## A target volume per atom for Si4SnC5 (I-4m2) and the biaxial strain in the (001) plane that yields it

We vary the biaxial strain in the (001) plane for Si4SnC5 (I-4m2). The goal is a volume per atom of 11.569 Å³, within 0.020 Å³. The calculations use PBE in SIESTA 5.4.2. The runs are limited to -1.5, -0.75, 0, +0.75 and +1.5 %.

We begin with -1.5 %. This gives 11.465 Å³. Our value is too low. It is known that stretching a crystal usually gives it more volume. This points to -0.75 % as the next setting. With -0.75 %, the value is 11.581 Å³. This value is close enough to the target. No further runs are needed. Interpolation gives a finer answer. Exactly 11.569 Å³ would need about -0.828 %.